We have 13 crystals that contain aluminium. We want one whose band gap is 2.27 eV, give or take 0.05 eV. The band gap comes from HSE06 calculations in VASP, one crystal after another. The crystal structures were relaxed beforehand with PBEsol.

Known in advance: the mean atomic mass of each candidate. Here it is:

| candidate | structure | mean atomic mass (u) |
|---|---|---|
| AlGa3In2As6 | P31m | 76.28 |
| YScAl4N6 | Pm | 27.15 |
| Al4SbAs3 | Pmm2 | 56.81 |
| Al3Sb2As | Imm2 | 66.56 |
| Li4Al2Ga2Te5Se3 | P1 | 68.51 |
| Ba3Al3SiGe2H3 | R3 | 55.78 |
| Ga3AlN4 | Pm-3m | 36.52 |
| Al3Ga3In2N8 | Pm | 39.49 |
| Al4GaAs5 | I-4 | 55.23 |
| AlIn2As3 | C222 | 80.23 |
| Al4AsP3 | Cm | 34.47 |
| Y2AlGaN4 | Imma | 41.32 |
| Al4SbAs2P | P3m1 | 51.31 |

We use a trend from earlier results. In crystals that contain aluminium, the band gap is mostly smaller when the mean atomic mass is higher.

We calculate Al4SbAs3 first. It gives 1.54 eV.

Below the target. Next candidate: Ga3AlN4, with a lower mean atomic mass of 36.52 u. Result: 2.22 eV.

So this is the crystal we were looking for.